Calculations with r2SCAN in VASP are used to find, among 17 films that contain phosphorus, one with an electron affinity of 4.358 eV within 0.080 eV. Each calculation treats a single candidate. The crystal structures had previously been relaxed with PBEsol.

Earlier calculations provide the band gap for all candidates. These values are collected below.

| candidate | crystal structure | film | band gap (eV) |
|---|---|---|---|
| AlInAsP(11-20) | R3m | 8.2 Å | 1.574 |
| Al2B2PN3(010) | Cm | 6.7 Å | 1.990 |
| RbTiPBr2(11-20) | P-6m2 | 6.3 Å | 1.555 |
| Al2PN(11-20) | R3m | 5.2 Å | 1.153 |
| Y3P3S2O10(100) | – | 10 Å, S at the surface | 3.277 |
| Al2GaAsP2(010) | Imm2 | 11.7 Å | 1.315 |
| MgSiP2(010) | Pna2_1 | 12.1 Å | 1.933 |
| AlPO4(001) | P2_1 | 4.5 Å | 6.396 |
| In5As2P3(100) | I-4m2 | 8.4 Å | 1.421 |
| B3PN2(11-20) | P3m1 | 8.3 Å | 0.372 |
| InP(110) | zinc blende | 12.5 Å | 1.497 |
| AlGaIn3P5(010) | Imm2 | 4.0 Å | 1.949 |
| Al3In2AsP4(11-20) | R3m | 8.0 Å | 1.661 |
| KZnP(11-20) | – | 8 Å, K at the surface | 1.823 |
| In3SbAsP(010) | Imm2 | 6.5 Å | 0.345 |
| GaInSbP(11-20) | P3m1 | 4.2 Å | 1.613 |
| GaInAsP(11-20) | R3m | 8.1 Å | 1.474 |

The selection relies on a trend found earlier for films that contain phosphorus: a larger band gap mostly accompanies a smaller electron affinity.

Starting with Al2GaAsP2(010), one obtains 4.241 eV.

This is too low, so a crystal with a smaller band gap is taken next: Al2PN(11-20), with a band gap of 1.153 eV. It gives 4.247 eV.

The value lies below the target. Choosing a smaller band gap, the next candidate is B3PN2(11-20) at 0.372 eV, giving 4.313 eV.

With this result the search among the crystals is complete, after three runs.